# Finding the thickness of a film with (100) faces at which Ga3In2As5 (C2) reaches a set mean nearest-neighbour distance

Target: a mean nearest-neighbour distance of 2.569 Å, within 0.003 Å, for Ga3In2As5 (C2). Setting varied: thickness of a film with (100) faces. Method: PET-OMat-S in UPET. No setting other than 4.6, 9.2, 13.8 and 18.5 Å can be run.

At 13.8 Å, the first run yields 2.548 Å.

One run cannot show the direction for a value below the target. A run at 9.2 Å is added and gives 2.567 Å.

This matches the target within the tolerance. The search ends here, after two runs.